# A target density among crystals that contain nitrogen

Among 14 crystals that contain nitrogen, which one has a density of 14.6 g/cm³, within 0.4 g/cm³? We calculate the density one candidate at a time with PET-MAD-S 1.6 in UPET. Here is the mean atomic mass for each candidate, known before we start:

| candidate | structure | mean atomic mass (u) |
|---|---|---|
| Ti3WN4 | P-3m1 | 47.93 |
| Ta5N6 | P6_3/mcm | 89.89 |
| Ta2W2C3N | Fmm2 | 97.45 |
| B5P2N3 | R3m | 15.80 |
| Hf2GeN4 | I-42d | 69.38 |
| ZrHfN2 | P3m1 | 74.43 |
| AlBAsN | P3m1 | 31.68 |
| Y3Sc3AlN7 | Cm | 37.62 |
| Ge3N2 | R3m | 49.18 |
| Ta4CN | P312 | 124.97 |
| TaNb3VN5 | R3m | 58.06 |
| NbW3C2N2 | Pmm2 | 87.06 |
| Ti2NbCN2 | Immm | 38.11 |
| YScGa2N4 | P-42m | 41.17 |

Among earlier results for crystals that contain nitrogen, those with a higher mean atomic mass mostly have a higher density, so that is what guides the choice here.

We start with Hf2GeN4, and its density comes out as 9.2 g/cm³. Since that is too low, Ta2W2C3N, with a higher mean atomic mass of 97.45 u, is next. Result: 14.9 g/cm³. So this is the crystal we were looking for.